The question here is which pressure brings the minimum direct gap of BN (P-6m2) to 4.369 eV, within 0.009 eV. I ran rVV10 in VASP 6.6.1 to find it. The available runs cover 0, 2, 4 and 8 GPa and nothing in between.

I start at 0 GPa and get 4.441 eV. My first run used a setting at one end of the available range, and the value came out too high. That left only the settings on one side. I ran 2 GPa next, and it gave 4.385 eV. Since the last step fell short, I continue to 4 GPa and get 4.342 eV. I found no setting that works. 2 GPa and 4 GPa are neighbouring settings, and the target of 4.369 eV lies between their results, but neither result is within the tolerance. The closer one is 2 GPa, at 4.385 eV. A straight line between the two results reaches the target at about 2.7 GPa.